Screening of crystals of space group P4_12_12 with respect to band gap

Among 12 crystals of space group P4_12_12, the one with a band gap of 2.2 eV, within 0.2 eV, was sought. The band gap was calculated for one candidate at a time at the HSE06@PBE level with GPAW 26.7.0. All calculations were performed on geometries previously relaxed with PBEsol.

Values of the mean atomic mass, available for all candidates beforehand, are collected below.

```
candidate,mean atomic mass (u)
GeF2,36.88
PbF2,81.73
ZnP2,42.44
TeO2,53.20
LiGaO2,27.17
LiInO2,38.44
NaAlO2,20.49
LiAlO2,16.48
SiO2,20.03
CO2,14.67
SiSe2,62.01
SnF2,52.24
```

Among crystals of space group P4_12_12, a higher mean atomic mass has been found in earlier results to go mostly with a smaller band gap, and the selection was guided accordingly.

The calculation for LiInO2, chosen as the first candidate, yielded 3.2 eV.

The value being above the target, the next candidate was SnF2, which has a higher mean atomic mass (52.24 u). It gave 4.1 eV.

Contrary to expectation, the value obtained for SnF2 lies further from the target, showing that the mean atomic mass alone does not govern the outcome. The search was continued. Since the value exceeded the target, SiSe2, with a higher mean atomic mass of 62.01 u, was calculated next, yielding 2.3 eV.

Since this result lies within the tolerance, the search was concluded with this crystal.